## Finding the strain along [010] under uniaxial stress that gives PbTeO3 (P2_1/m) a chosen volume per atom

At what strain along [010] under uniaxial stress does the volume per atom of PbTeO3 (P2_1/m) reach 17.743 Å³, to within 0.010 Å³? We answer this with r2SCAN calculations in VASP 6.6.1. Calculations are available only at -2, -1, 0, +1 and +2 %, so the answer has to be one of these settings.

Starting at 0 %, we find 17.678 Å³.

The value so far is too low. Since stretching a crystal usually gives it more volume, the next setting to try is +2 %, which gives 17.769 Å³.

From a straight line through the two latest points, the target should lie at roughly +1.4 %. A run at +1 %, the nearest setting to this, yields 17.738 Å³.

This lies within the tolerance, so 17.743 Å³ counts as reached after three runs in total.